Among 9 crystals that contain gallium, we search for one with a mean nearest-neighbour distance of 2.315 Å within 0.020 Å. Candidates are computed one by one using PET-MAD-S 1.6 in UPET.

Below, the candidates are listed with their known mean atomic mass.

| candidate | mean atomic mass (u) |
|---|---|
| Ga2In2Sb3P (Fmm2) | 95.67 |
| Y3ScGa2N6 (Pmmm) | 44.60 |
| Ga2InTl3C3 (P-62m) | 100.38 |
| Ga4Sb3As (P-43m) | 89.89 |
| AlGaPN (Pmm2) | 35.42 |
| Sc4GaN5 (R-3m) | 31.96 |
| GaAl3N4 (P3m1) | 25.84 |
| LuAlGa2S6 (R3) | 53.38 |
| Ga2In2AsP3 (Pm) | 67.12 |

The choice of candidates relies on a trend from earlier results for crystals that contain gallium: a higher mean atomic mass mostly goes with a larger mean nearest-neighbour distance.

1. The calculation for Ga4Sb3As comes first and returns 2.562 Å.
2. Since the value is too high, LuAlGa2S6 is tried next, having a lower mean atomic mass of 53.38 u. It yields 2.414 Å.
3. Linear estimation from the latest pair suggests a mean atomic mass near 28.96 u, so Sc4GaN5 (31.96 u) is next, yielding 2.207 Å.
4. The linear estimate for mean atomic mass is about 43.14 u. Of the remaining candidates, Y3ScGa2N6 (44.60 u) is nearest and returns 2.328 Å.

This identifies the crystal sought, which concludes the search.